The aim is to find the thickness of a hydrogen-capped film with (110) faces at which SiC (zinc blende) has a band gap of 1.898 eV, within 0.010 eV. Each run is a PBEsol calculation in GPAW. A run can be set up at 6.2, 7.7, 9.2 and 10.8 Å, but not at any other setting.

A first run at 6.2 Å gives 2.334 eV. The first run used a setting at one end of the range, and its result was too high. Only settings on one side of it remain. The next run uses 7.7 Å and gives 1.929 eV. That step went the right way, though not far enough. A run at 10.8 Å, further in the same direction, gives 1.678 eV. The target lies between the results at 7.7 Å and 10.8 Å, so the next run is at 9.2 Å, between them. It gives 1.901 eV. This is within the tolerance. The search is complete.

The following table gives each run in sequence, from first to last.

| thickness (Å) | band gap (eV) |
|---|---|
| 6.2 | 2.334 |
| 7.7 | 1.929 |
| 10.8 | 1.678 |
| 9.2 | 1.901 |